For 12 crystals of space group I4/mmm, the question is which one has a mean nearest-neighbour distance of 2.38 Å within 0.01 Å. Runs use HSE06 with the unnamed code, one crystal at a time. The candidates and their mean atomic masses, known in advance:

| candidate | mean atomic mass (u) |
|---|---|
| VCo2Ge2 | 63 |
| CuPd2 | 92 |
| CoGe2 | 68 |
| CoAuSn | 125 |
| Mn2Al | 46 |
| MoSi2 | 51 |
| AlCu5Hg2 | 93 |
| CuPt8 | 180 |
| MnCo5Pt2 | 92 |
| Ba2Fe2Se2OF2 | 66 |
| WGe2 | 110 |
| Al2Ni5Cu | 51 |

In earlier results for crystals of space group I4/mmm, those whose mean atomic mass is higher mostly have a larger mean nearest-neighbour distance. The selection follows this rule, restricted to crystals of space group I4/mmm.

Starting with CoGe2, the calculated mean nearest-neighbour distance is 2.50 Å. Above target, so a lower mean atomic mass is needed. Mn2Al, at 46 u, gives 2.38 Å. This crystal is the one that was looked for. No further candidates are checked.